**Finding the biaxial strain in the (001) plane that gives LaLuAl2O6 (I-42m) a chosen volume per atom**

The aim here is to find the biaxial strain in the (001) plane at which the volume per atom of LaLuAl2O6 (I-42m) reaches 10.994 Å³, to within 0.020 Å³. This was done with calculations using MACE-MPA-0 in MACE 0.3.16. For this part of the report, the only settings that could be modelled were 0, +1, +2 and +3 %.

The first run, at +1 %, gives 10.724 Å³.

It is known that stretching a crystal usually gives it more volume. As the result up to this point was too low, this pointed towards +3 %, which gave 11.000 Å³. This lies close enough to the target of 10.994 Å³, and the search was therefore stopped after two runs.